# Dependence of the lattice parameter a of Ti2CN (R-3m) on share of Ti replaced by Zr

At which share of Ti replaced by Zr does Ti2CN (R-3m) attain a lattice parameter a of 3.0648 Å, to within 0.0040 Å? This was determined from MACE-MPA-0 calculations performed with MACE. Calculations are available only at the following settings: 0, 7.14, 12.5 and 25 %.

An initial calculation at 25 % yields 3.1009 Å. Since the initial calculation was performed at the extreme setting and already exceeded the target, the search could continue in one direction only. The setting 12.5 % was examined next and yielded 3.0653 Å. With the target of 3.0648 Å reproduced within the tolerance, the search is complete.